To find the thickness of a film with (11-20) faces at which Al2CuAg (R3m) has a surface energy of 0.906 J/m² within 0.006 J/m², runs at several settings are calculated with SevenNet-0 in SevenNet 0.13.0. Calculations are available only at 4.3, 5.8, 7.2 and 8.6 Å.

The first run, at 4.3 Å, gives 1.029 J/m². At the first setting, which lies at the edge of the range, the value was too high. The search continues on the only side left, with 5.8 Å, and the result is 0.955 J/m². Going further in the same direction, the next run is at 7.2 Å, which gives 0.930 J/m². The last step helped but fell short, so 8.6 Å, further on, comes next. It yields 0.903 J/m². That is close enough to the target of 0.906 J/m², and the search stops here.